Crystals that contain oxygen screened for a target maximum zone-centre phonon frequency without LO shift

Which of 10 crystals that contain oxygen has a maximum zone-centre phonon frequency without LO shift of 532 cm⁻¹, within 80 cm⁻¹? The maximum zone-centre phonon frequency without LO shift is calculated with r2SCAN+rVV10 in VASP, one candidate at a time. Earlier calculations give the mean nearest-neighbour distance of all candidates. They are collected in the following table.

| candidate | mean nearest-neighbour distance (Å) |
|---|---|
| SnO (Pmn2_1) | 2.124 |
| ZrSnO4 (Cmmm) | 2.070 |
| SrO (P4/nmm) | 2.452 |
| MgSn3O4 (P4mm) | 2.118 |
| GeSnO4 (Cmmm) | 1.923 |
| CO (P2_13) | 1.135 |
| FeH2O2 (P-3m1) | 1.200 |
| CO2 (Cmce) | 1.167 |
| AlClO (Pmmn) | 2.002 |
| PtO2 (CdI2 type) | 2.035 |

Earlier results for crystals that contain oxygen show that those with a larger mean nearest-neighbour distance mostly have a lower maximum zone-centre phonon frequency without LO shift. This trend, which holds for crystals that contain oxygen, was used to guide the choice. Starting with AlClO, a maximum zone-centre phonon frequency without LO shift of 827 cm⁻¹ is obtained. Too high. Next is SnO, whose mean nearest-neighbour distance is larger (2.124 Å). Result: 519 cm⁻¹. This crystal is the one sought, and the search ends here.